At which biaxial strain in the (001) plane does the Poisson's ratio of GaBP2 (P-4m2) come to 0.2260, within 0.0009? This question is addressed by PBEsol calculations performed with Quantum ESPRESSO 7.5. No settings other than -1.5, -1, -0.5 and 0 % were included in the calculations.

The first calculation, at -0.5 %, gives 0.2173.
The value so far is below the target. To establish the direction of change, a second run is made at -1.5 %, returning 0.2322.
A straight line through the last two runs reaches the target at approximately -1.08 %. The nearest available setting, -1 %, gives 0.2265.
The target is reproduced within the tolerance, and the search terminates at this point.

All calculations are summarised in the following table, in chronological order.

| strain (%) | Poisson's ratio |
|---|---|
| -0.5 | 0.2173 |
| -1.5 | 0.2322 |
| -1 | 0.2265 |